### Tuning the strain normal to the plane of AlIn2BN4 (I-4) by biaxial strain in the (001) plane

We want the biaxial strain in the (001) plane at which AlIn2BN4 (I-4) has a strain normal to the plane of -2.60 %, to within 0.20 %. To find it we run PBE+D4 in the unnamed code at several settings. The setup allows runs at -2, -1, +1 and +2 % and at nothing in between.

The first run, at +1 %, gives -1.26 %. The current result is too high. It helps to recall that a crystal that is stretched in a plane usually gets thinner across it. Following that, we moved to +2 %, with a result of -2.59 %. That is within the tolerance, so the search ends here.